Search over pressure for a target density in ZrTiO4 (R-3m)

At which pressure does the density of ZrTiO4 (R-3m) come to 5.46 g/cm³, within 0.01 g/cm³? Rigid-ion Morse calculations in LAMMPS were used to find out. No runs could be made outside the settings 0, 3, 6 and 9 GPa.

A first calculation at 0 GPa returned 5.34 g/cm³. It was known that pressure raises the density. As the current value was too low, the search moved to 6 GPa, which gave 5.46 g/cm³. This was within the tolerance, and the search ended after two runs.